We want the biaxial strain in the (001) plane that brings the volume per atom of GaAlAs2 (P-4m2) to 22.4 Å³, to within 0.1 Å³. Calculations with PBEsol in VASP are used to find it. Runs are limited to -4.5, -3, -1.5 and 0 %, and no other setting can be chosen.

The first run, at 0 %, gives 22.8 Å³.

So far the result is too high, and stretching a crystal usually gives it more volume. The search therefore moves to -3 %, on the side that corrects this, and obtains 22.1 Å³.

From a straight line through the last two points, the target should lie near -1.7 %. The nearest setting we can use is -1.5 %, and it gives 22.4 Å³.

Since this is close enough to 22.4 Å³, within the tolerance, no further runs are needed. The search took three runs in total.